Using GPAW with PBE, we determine the strain along [001] under uniaxial stress at which the volume per atom of Ge2SnPb (Pmm2) comes to 31.406 Å³, allowing a tolerance of 0.010 Å³. Runs are limited to -1.6, -0.8, 0, +0.8 and +1.6 %, and no intermediate settings are available.

At 0 %, the starting point, the result is 31.521 Å³.

So far the value is too high. It is known that stretching a crystal usually gives it more volume. The search therefore moves to -0.8 %, which gives 31.446 Å³.

Drawing a straight line through the two most recent points gives about -1.23 % for the target. The closest setting we can use is -1.6 %, and it yields 31.378 Å³.

No setting meets the tolerance. The target of 31.406 Å³ lies between the results for the neighbouring settings -1.6 % and -0.8 %, but neither is close enough. The closer of the two is -1.6 %, with 31.378 Å³, and a straight line between the two results reaches the target at about -1.27 %.

All runs mentioned in this section appear in the table that follows, arranged in the order of their execution.

| strain (%) | volume per atom (Å³) |
|---|---|
| 0 | 31.521 |
| -0.8 | 31.446 |
| -1.6 | 31.378 |